Task: find the pressure that gives In3SbP2 (I-4m2) a density of 5.53 g/cm³, within 0.02 g/cm³. The answer comes from PBEsol calculations done in VASP 6.6.1. A run can be set up at 0, 1.5, 3 and 4.5 GPa, but not at any other setting.

The first setting is 0 GPa, and it gives 5.17 g/cm³.

The current result is too low, and pressure raises the density. The search therefore continues with 1.5 GPa, which gives 5.30 g/cm³.

A linear estimate from the last two runs points to about 4.2 GPa. The closest setting on offer is 4.5 GPa. It gives 5.54 g/cm³.

That meets the target within the tolerance, so the search finishes with three runs.